**Which share of Sn replaced by Pb gives CsSnI3 (cubic perovskite) the wanted mean nearest-neighbour distance**

Using VASP with r2SCAN, we vary the share of Sn replaced by Pb for CsSnI3 (cubic perovskite) until its mean nearest-neighbour distance comes to 3.369 Å, within 0.003 Å. Only the settings 0, 33.3, 66.7 and 100 % can be computed, and the search is restricted to them.

Starting from 33.3 %, the calculation returns 3.377 Å. The first value is too high, and one point gives no direction. The run at 0 % returns 3.368 Å. With this, the target is met and the search is complete. Exactly 3.369 Å would occur at about 3.7 %, interpolated between the runs.